Selecting one of the crystals of three elements by its minimum direct gap

WC calculations in GPAW are run on 10 crystals of three elements, one at a time, until one shows a minimum direct gap of 1.0 eV within 0.1 eV. The geometries come from a prior relaxation with PBEsol. The following table gives the mean atomic mass, already known, for each candidate.

```
candidate         mean atomic mass (u)
Ge2Bi2Te5 (Cm)                   133.5
MgCd2Se3 (I-4m2)                  81.0
LiInSe2 (I-42d)                   69.9
NbGaF8 (Cmmm)                     31.5
RbYO2 (R-3m)                      51.6
Zr3GeO8 (I-42m)                   39.5
HfTiO4 (R-3m)                     48.4
Al2AsP (P3m1)                     40.0
AlInAs2 (P3m1)                    72.9
Si5PbC6 (Cm)                      35.0
```

In earlier results on crystals of three elements, the minimum direct gap was mostly smaller for those with a higher mean atomic mass. This trend guides the choice.

For RbYO2, the first candidate, the calculated minimum direct gap is 3.8 eV.

The result lies above the target. A crystal with a higher mean atomic mass comes next, Ge2Bi2Te5 (133.5 u), and gives 0.3 eV.

The result lies below the target. A crystal with a lower mean atomic mass comes next, MgCd2Se3 (81.0 u), and gives 1.0 eV.

This crystal is the one that was looked for, so the search ends after three runs.